Among 9 crystals of 5 elements, we seek one whose formation energy equals -2.6039 eV/atom within 0.0900 eV/atom, evaluating the candidates one after another with MACE-MPA-0 in MACE.

Values of the volume per atom from earlier calculations are available for all candidates and appear in the table that follows.

```
candidate      structure  volume per atom (Å³)
BiSbAsPO10            P1                  14.2
Mg8Hg4Te7Se4S       P3m1                  32.4
YTaNbInO8             P2                  12.9
BeCdSnPbAs4          I-4                  26.4
ZrHf3Te2S2O4          P1                  16.8
Na2SiSnCO7        P2_1/m                  13.9
Zn6Cd6Te2SeS9       P31m                  25.1
Li8AlGaIn4As2       C2/m                  17.9
CsRbAgAuCl6        F-43m                  27.9
```

Among crystals of 5 elements, a larger volume per atom has mostly gone with a higher formation energy in earlier results, which helped direct the search.

The first candidate is Zn6Cd6Te2SeS9, whose formation energy comes out as -0.6466 eV/atom. To bring the result down, we choose a crystal with a smaller volume per atom, Na2SiSnCO7 at 13.9 Å³, which gives -2.1313 eV/atom. The result is above the target, so YTaNbInO8, with a smaller volume per atom of 12.9 Å³, is calculated next and gives -2.8770 eV/atom. Taken together, the results so far and the rule that guided the search place the wanted crystal at a volume per atom between 12.9 Å³ and 13.9 Å³, yet none of the candidates still untried falls in that interval. The closest result came from YTaNbInO8, at -2.8770 eV/atom, and the search ends here after three runs.